The task: find, among 9 crystals of space group P-4m2 that contain nitrogen, a crystal whose elastic constant C44 comes within 5.0 GPa of 98.8 GPa. CP2K computes one candidate after the other with PBE.

Earlier work has calculated the mean nearest-neighbour distance for all candidates. The table lists them.

| candidate | mean nearest-neighbour distance (Å) |
|---|---|
| InBN2 | 1.80 |
| GaAlN2 | 1.92 |
| Co2NCl | 1.95 |
| ScInN2 | 2.13 |
| RbScZnN2 | 2.32 |
| RbScCdN2 | 2.42 |
| GaInN2 | 2.05 |
| KLiPbN2 | 2.39 |
| Al2GaInN4 | 1.96 |

The search draws on a trend in earlier results for crystals of space group P-4m2 that contain nitrogen. Those with a larger mean nearest-neighbour distance mostly show a lower elastic constant C44.

The search starts with InBN2. Its elastic constant C44 is 110.1 GPa. Since the value lies above the target, we choose GaAlN2 for its larger mean nearest-neighbour distance, 1.92 Å. Its result is 156.7 GPa. The result for GaAlN2 moves away from the target, against the rule of thumb, so the mean nearest-neighbour distance is not all that counts. The search continues. To bring the value down, we try GaInN2, with a mean nearest-neighbour distance of 2.05 Å, which is larger. It returns 98.4 GPa. The result meets the target of 98.8 GPa, so this crystal is the answer.